Which of 14 single layers has an ionisation energy of 5.22 eV, within 0.08 eV? Candidates are calculated one at a time with LDA in GPAW with local orbitals. Before these calculations, the structures were relaxed with rev-vdW-DF2.

We list the band gap of the candidates in the table below. The values are taken from earlier calculations.

\begin{tabular}{lr}
\hline
candidate & band gap (eV) \\
\hline
GeI2 & 2.1 \\
BP & 0.9 \\
B3P2N & 0.8 \\
Ge2TeSe & 0.6 \\
MoTe2 & 1.1 \\
WMoTe2Se2 & 1.3 \\
SnSe & 0.9 \\
WS2 & 1.9 \\
CdSiCl6 & 3.6 \\
Sc2Ge2Se5 & 0.9 \\
GePbPBr & 0.7 \\
Sc2Ge2S5 & 1.0 \\
SnPbBr4 & 2.2 \\
BaSn2PbF8 & 4.4 \\
\hline
\end{tabular}

Earlier results are available for single layers. They show that the ionisation energy mostly rises with the band gap, so a larger band gap points to a higher ionisation energy. This guides the selection.

The first calculation, for WS2, gives 5.95 eV. This result is too high, so the next candidate should have a smaller band gap. It is BP, with a band gap of 0.9 eV, and gives 5.23 eV. The crystal therefore meets the target. No further candidates were examined.